The search looks among 10 crystals of four elements for one with a formation energy of −0.43 eV/atom, to within 0.04 eV/atom. Candidates are calculated one after the other with PBE in Quantum ESPRESSO 7.5.

The candidates and their volume per atom, as found in earlier calculations, are as follows.

| candidate | structure | volume per atom (Å³) |
|---|---|---|
| BaCd2SeC | P3m1 | 24.387 |
| AlInAs2N4 | P3m1 | 14.070 |
| Sc2Al3InN6 | Cm | 10.396 |
| CuAuHgI4 | P222 | 37.032 |
| TaBiN2Cl2 | Cmmm | 19.224 |
| CoNiMoSi6 | I4mm | 13.973 |
| La2MnNiO6 | Fm-3m | 11.611 |
| Y2Sc3In2N7 | Imm2 | 12.886 |
| NiPtRu6Si4 | Pm | 13.185 |
| TiCoNiAg | P4mm | 13.659 |

Earlier results for crystals of four elements show that those with a larger volume per atom mostly have a higher formation energy. This guides the choice of the next candidate.

1. For the first candidate, Y2Sc3In2N7, the result is −1.17 eV/atom.
2. Since the value is too low, the search turns to a larger volume per atom, choosing TaBiN2Cl2 (19.224 Å³). It gives −0.43 eV/atom.

This crystal is the one that was looked for, so the search ends after two runs.